At which biaxial strain in the (100) plane does the mean nearest-neighbour distance of Ga2In3As5 (I-4m2) reach 2.5338 Å, within 0.0007 Å? I answer this with GFN1-xTB calculations in tblite 0.8.0. The available settings are -1.5, -1, -0.5 and 0 %, and I have no runs between them.

My first run is at 0 % and yields 2.5387 Å. Because stretching a crystal usually moves its atoms apart and the current value is too high, the next setting to try is -0.5 %. It gives 2.5340 Å. That is close enough to the target of 2.5338 Å, and the search ends here.